**Worked solution: matching the density of ZrMoP (P-62m) by choice of biaxial strain in the (0001) plane**

Problem: at which biaxial strain in the (0001) plane does the density of ZrMoP (P-62m) reach 7.806 g/cm³, within 0.010 g/cm³? I answer this with PBEsol calculations in VASP 6.6.1. Runs are only possible at -1.6, -0.8, 0, +0.8 and +1.6 %.

I start at 0 %, which gives 7.737 g/cm³. The result is too low. I know that stretching a crystal usually lowers its density, so the next setting is −0.8 %. It gives 7.812 g/cm³. I am now within the tolerance of the target and stop after two runs. If I interpolate between the runs, the value 7.806 g/cm³ falls at about −0.736 %.